Goal: find the share of Se replaced by S at which Zn3CdTeSe3 (Pmm2) has a band gap of 0.807 eV (±0.005 eV). All runs used PBE in GPAW. Runs are only available at 0, 33.3, 66.7, 83.3 and 100 %.

A first run at 83.3 % gives 0.840 eV. That is too high, and one run doesn't tell which way to go, so I tried 33.3 %: 0.794 eV.

The target lies between the results at 33.3 % and 83.3 %, so next is 66.7 %: 0.807 eV. That is close enough, so the search stops after three runs.